Among 14 crystals that contain nickel, I looked for one with a mean nearest-neighbour distance of 2.27 Å, within 0.02 Å. I calculated the mean nearest-neighbour distance with MACE-MPA-0 in MACE, one candidate at a time.

Here are the candidates with their mean atomic mass, which I had before the search.

| candidate | mean atomic mass (u) |
|---|---|
| Co2NiPt (P3m1) | 92.9 |
| FeNi2 (Pmmm) | 57.7 |
| FeNi3 (C2/m) | 58.0 |
| Ga2Ni6B (P-62m) | 55.8 |
| FeNiC2O6 (R-3) | 23.5 |
| Ni4Pt4Si5Ge3 (Pm) | 85.8 |
| Mg2Co3Ni3C2 (P-4m2) | 42.6 |
| NaLiNi4O6 (P-3m1) | 30.1 |
| Co2NiSi6 (C2/m) | 38.3 |
| NiAg3 (Cu3Au type) | 95.6 |
| AlNi2Ag (P3m1) | 63.1 |
| Ti2CoNiSi2 (Amm2) | 44.9 |
| Fe3Co2Ni (Cmmm) | 57.3 |
| TiNi3Ru3Mo (P4mm) | 77.9 |

For crystals that contain nickel, the earlier data suggest a pattern: the mean atomic mass and the mean nearest-neighbour distance mostly rise together. So when I needed a larger mean nearest-neighbour distance, I looked at candidates with a higher mean atomic mass. The search began with Ni4Pt4Si5Ge3, which gave a mean nearest-neighbour distance of 2.37 Å. Too high. I picked TiNi3Ru3Mo next, with a lower mean atomic mass of 77.9 u, and obtained 2.59 Å. Here TiNi3Ru3Mo went the wrong way, contrary to the rule of thumb. Clearly more than the mean atomic mass matters, and I went on from there. To bring the value down, I turned to a crystal with a lower mean atomic mass. That was Ga2Ni6B, at 55.8 u, which gave 2.26 Å. Since this result is within the tolerance, I stopped here. This is the crystal the search was for.